My aim was to find the share of Al replaced by Ga for which the lattice parameter a of Al2O3 (R-3c) comes to 4.9878 Å with an accuracy of 0.0100 Å. I did this with HSE06 in VASP 6.6.1. My calculations are limited to the settings 0, 25, 50, 75 and 100 %.

My first run, at 75 %, gave 4.9307 Å. With the value too low and only one point so far, I needed a second run to see the trend. At 25 % I got 4.8129 Å.

A straight line through the last two runs reaches the target at about 99 %. The nearest setting I could use was 100 %, and it gave 4.9891 Å. Since this lies within the tolerance, I took it as the final result and stopped.